# Screening films with (110) faces for a target surface energy

The task is to find a crystal with a surface energy of 1.0 J/m² among 13 films with (110) faces. A result within 0.1 J/m² counts. We run r2SCAN in VASP 6.6.1, one candidate at a time. The table below lists the mean nearest-neighbour distance for each candidate. These values come from earlier calculations.

| candidate | crystal structure | film | mean nearest-neighbour distance (Å) |
|---|---|---|---|
| Ta2NbIr(110) | Heusler | 9.0 Å | 2.707 |
| CdSe(110) | zinc blende | 4.3 Å | 2.580 |
| BN(110) | zinc blende | 3.8 Å | 1.482 |
| LuAu(110) | CsCl type | 14.8 Å | 2.963 |
| Sn(110) | fcc | 8.4 Å | 3.123 |
| AuW(110) | CsCl type | 4.5 Å | 2.699 |
| TiAlNi2(110) | Heusler | 4.1 Å | 2.393 |
| ZrAg(110) | P4/nmm | 4.9 Å | 2.843 |
| Ag5Au4(110) | I4/mmm | 6.1 Å | 2.863 |
| GaCuSe2(110) | I-42d | 5.9 Å | 2.362 |
| TaAsP(110) | C2/m | 12.3 Å | 2.536 |
| CaB6(110) | Pm-3m | 14.6 Å | 1.856 |
| ZnO(110) | rock salt | 12.1 Å | 2.066 |

We can use a trend seen in films with (110) faces. Those with a larger mean nearest-neighbour distance mostly have a lower surface energy.

1. We start with ZnO(110). The result is 1.8 J/m².
2. Too high, so the next pick has a larger mean nearest-neighbour distance. That is TiAlNi2(110), at 2.393 Å, and it comes out at 2.0 J/m².
3. TiAlNi2(110) did not behave as the rule of thumb predicts. Its result lies further from the target. So more than the mean nearest-neighbour distance is at play. On to the next step. Since the value exceeds the target, the next candidate should have a larger mean nearest-neighbour distance. This is Ag5Au4(110), at 2.863 Å, which yields 1.0 J/m².

So this is the crystal that matches the target of 1.0 J/m². The search ends.